For MoSe2 (R3m), the number of layers giving a minimum direct gap of 2.63 eV within 0.01 eV is located by calculations with PBE0@PBE in GPAW. The geometries used here had been relaxed with PBE+D3(BJ). Runs can be performed at 1, 2, 3 and 4 layers, and at no other setting.

Run 1 is made at 2 layers and gives 2.77 eV.
The value is too high. One run does not indicate the direction, so a second run follows at 3 layers, giving 2.69 eV.
The result approached the target without reaching it. The next run, at 4 layers, continues in that direction and gives 2.62 eV.
This lies within the tolerance of the target value, and the search ends here.